We search 11 crystals of space group P3m1 for a mean nearest-neighbour distance of 2.38 Å, allowing a tolerance of 0.01 Å. Each candidate is treated individually with GPAW 26.7.0 at the r2SCAN level.

The following table gives the known mean atomic mass for all candidates.

```
candidate    mean atomic mass (u)
Zn2Cd2SeS3                   66.3
GaInN2                       53.1
Si5Ge3                       44.8
TiNbWC3                      60.1
Al12CuAgIr2                  55.0
ZrNbWC3                      67.3
MgZnCd4S6                    61.0
TiNb2Mo3N6                   50.5
Si7C                         26.1
ZrHf4NbN6                    81.8
ZnCd2HgSe4                  100.8
```

As earlier results for crystals of space group P3m1 show, candidates whose mean atomic mass is higher usually have a mean nearest-neighbour distance that is larger as well. The search is steered by this trend.

1. For the first candidate, Al12CuAgIr2, the calculation yields 2.54 Å.
2. This result is too high, so a crystal with a lower mean atomic mass is chosen next: Si5Ge3, with a mean atomic mass of 44.8 u. It gives 2.38 Å.

Si5Ge3 meets the target with 2.38 Å, after two runs.